At which pressure does CO2 (P6_222) have a volume per atom of 8.10 Å³? A deviation of up to 0.02 Å³ is accepted. The search uses AM05 calculations run in VASP. Only the settings 0, 3, 6, 9 and 12 GPa are available for runs.

Run 1: 3 GPa. Result: 8.02 Å³.

Status: the value is too low. Known relation: pressure lowers the volume per atom. Next setting: 0 GPa. Result: 8.11 Å³. The target of 8.10 Å³ is met within the tolerance. The search stops here.